GeSnO4 (Cmmm): finding the strain along [010] under uniaxial stress that gives a wanted density

The question is which strain along [010] under uniaxial stress gives GeSnO4 (Cmmm) a density of 6.572 g/cm³, within 0.008 g/cm³. It was answered by calculations with r2SCAN in VASP. Bear in mind that we can only look at -1.5, -0.75, 0, +0.75 and +1.5 %, since those are the settings for which runs can be done here.

Starting from 0 %, the first result is 6.591 g/cm³. The value so far is too high. Since stretching a crystal usually lowers its density, the next setting to try is +1.5 %, which gives 6.512 g/cm³. Since the runs at 0 % and +1.5 % bracket the target, we tried +0.75 %, which lies between them, and obtained 6.552 g/cm³. Neither 0 % nor +0.75 % gives a result within the tolerance, although these two neighbours enclose the target of 6.572 g/cm³. A straight line between their results reaches the target near +0.37 %. The best available setting is 0 %, which gives 6.591 g/cm³.